Among 9 crystals that contain gallium, we look for one whose effective hole mass is 0.79 mₑ, give or take 0.01 mₑ, using LDA in GPAW to calculate one candidate after another. Before these calculations, the crystal structures were relaxed with r2SCAN+D3(BJ). The table shows the minimum direct gap for every candidate, taken from earlier calculations.

```
candidate	minimum direct gap (eV)
Ga6Se5S (Cm)	0.848
GaTe (C2/m)	0.868
Ga4Se3S (Cm)	0.917
Ga7InSe7S (P3m1)	0.682
Ga3InSe4 (P3m1)	0.478
Ga6Te2Se3S (Cm)	0.659
GaIn3Se3S (Cm)	0.373
Ga8Te2Se3S3 (Cm)	0.735
GaInSeS2 (Cmc2_1)	1.421
```

Among crystals that contain gallium, a larger minimum direct gap has mostly gone with a larger effective hole mass in earlier results, and the search uses this to pick candidates. For Ga8Te2Se3S3, the first candidate, the result is 0.31 mₑ. The value is below the target, so the next choice is GaInSeS2, with a larger minimum direct gap of 1.421 eV, and it gives 0.79 mₑ. The value lies within the tolerance, which makes this crystal the answer to the search.